The task is to find the biaxial strain in the (001) plane at which ZrN (rock salt) has a mean nearest-neighbour distance of 2.3060 Å, allowing a deviation of 0.0020 Å. To do so, we perform calculations with PBE in CP2K. The calculations can be carried out only at the following settings: 0, +1.2, +2.4 and +3.6 %.

To begin with, we try +1.2 %, and the result is 2.2929 Å. The result falls short of the target. With only one point, the right direction is unknown, so a second calculation follows at +3.6 %. It gives 2.2715 Å.

The last two runs define a straight line, which crosses the target at approximately -0.3 %. At the nearest available setting, 0 %, we obtain 2.3047 Å. The result meets the target of 2.3060 Å within the tolerance, and no further runs are needed.